Screen of crystals that contain nitrogen by Debye temperature

Among 15 crystals that contain nitrogen, one with a Debye temperature within 20 K of 286 K is sought. Calculations with MACE-MPA-0+D3(BJ) in MACE are run for one candidate at a time.

Known values of mean atomic mass for all candidates are listed here.

| candidate | structure | mean atomic mass (u) |
|---|---|---|
| YScIn2N4 | C2/m | 52.44 |
| ScAlGa2N4 | P-42m | 33.43 |
| Y2Al3GaN6 | Cm | 34.38 |
| Y2Sc4InN7 | I4mm | 40.75 |
| Y7AlN8 | Cm | 47.59 |
| Al3BP2N2 | P-4m2 | 22.71 |
| Si3Ge3N8 | R3 | 29.59 |
| Sc2Al2InN5 | I4/mmm | 32.87 |
| Sr3Si6N2O12 | P-3 | 28.32 |
| NbN | I4_1md | 53.46 |
| ScAlGaN3 | P3m1 | 30.61 |
| Ga6As5N | P31m | 67.25 |
| Sn3N4 | P6_3/m | 58.88 |
| AlGa3InN5 | P2/m | 42.10 |
| Zr5SiN8 | R-3m | 42.59 |

Guided by earlier results for crystals that contain nitrogen, the search assumes that a higher mean atomic mass mostly means a lower Debye temperature.

A first calculation for ScAlGa2N4 yields a Debye temperature of 594 K. With the result too high, Sn3N4 follows, having a higher mean atomic mass of 58.88 u. It gives 327 K. A straight line through the last two results puts the target at a mean atomic mass of about 62.79 u. Of the remaining candidates, Ga6As5N comes nearest (67.25 u), and it gives 296 K. This is the crystal that was looked for, so the search ends here.